At what biaxial strain in the (100) plane does the minimum direct gap of ZnSiAs2 (I-42d) reach 0.749 eV within 0.010 eV? Runs with PBEsol in VASP settle this. Calculations are available only at -3, -2, -1 and 0 %, so the answer must be chosen from these settings.

A first calculation at 0 % yields 1.031 eV. The value from the first run, made at a limiting setting, exceeds the target. The search therefore continues on the only side left, where -1 % gives 0.941 eV. A linear estimate from the last two results puts the target at about -3.1 %, so the run is made at -3 %, the closest setting available, and gives 0.752 eV. With this result inside the tolerance, the search stops.